Which pressure gives MgSnS2 (P4/nmm) the effective hole mass we want

Take MgSnS2 (P4/nmm). Which pressure gives it an effective hole mass of 0.68 mₑ, to within 0.02 mₑ? We'll find out by running optB88-vdW in VASP. Before these runs, the structures had already been relaxed, using r2SCAN+rVV10. Runs are possible at 0, 2, 4 and 6 GPa. That's the full list.

The first run is at 0 GPa, and it gives 1.13 mₑ. The first run used the extreme setting. Its value came out too high. That leaves one direction. We try 4 GPa and get 0.78 mₑ.

The straight line through the last two results reaches the target near 5.1 GPa. So next is 6 GPa, the closest we have. That gives 0.67 mₑ. That is inside the tolerance. We end the search after three runs.